Solving for pressure: the mean nearest-neighbour distance of In2SbP (R3m)

At which pressure does the mean nearest-neighbour distance of In2SbP (R3m) reach 2.5243 Å, within 0.0050 Å? PBEsol calculations in VASP answer this. Only 0, 2, 4 and 8 GPa are available as settings for the runs.

We begin with 0 GPa. The result is 2.6191 Å.
The current result is too high. We use the fact that pressure usually brings the atoms closer together and choose 2 GPa as the next setting. This run gives 2.5903 Å.
The last two runs, joined by a straight line, reach the target near 6.6 GPa. The run at 8 GPa, the nearest setting, returns 2.5242 Å.
With this run the target 2.5243 Å is met within the tolerance. The search is complete after three runs.

The following table collects the runs in the sequence in which they are carried out.

| pressure (GPa) | mean nearest-neighbour distance (Å) |
|---|---|
| 0 | 2.6191 |
| 2 | 2.5903 |
| 8 | 2.5242 |